Matching a wanted Young's modulus across crystals that contain lead

Calculations with r2SCAN in VASP, one candidate at a time, look for a Young's modulus of 139.5 GPa within 4.0 GPa among 12 crystals that contain lead. The formation energy of the candidates, from earlier calculations:

| candidate | formation energy (eV/atom) |
|---|---|
| MgPbP2 (I-42d) | -0.216 |
| Cd2SnPbP4 (I-4) | -0.076 |
| Pb4Te3Se (Pmmm) | -0.540 |
| ThPb2 (P4/nmm) | -0.304 |
| Hg3PbTe4 (P-43m) | -0.173 |
| Ti2SnPbO6 (I4mm) | -2.545 |
| Hg3PbTe4 (Pm-3m) | -0.127 |
| SrPbO3 (Imma) | -1.950 |
| NbAlPb2O6 (Fm-3m) | -2.412 |
| PbSbAsO6 (P312) | -1.521 |
| Ca3PbO (Pm-3m) | -1.776 |
| SnPb3Te4 (Pm-3m) | -0.442 |

Previous results for crystals that contain lead mostly pair a higher formation energy with a lower Young's modulus, and candidates are chosen accordingly. Candidate 1 is Cd2SnPbP4, with a Young's modulus of 75.1 GPa. Since the target is undershot, the next candidate is PbSbAsO6, whose formation energy is lower at -1.521 eV/atom, and it returns 140.0 GPa. This crystal is the one looked for, and the search ends here.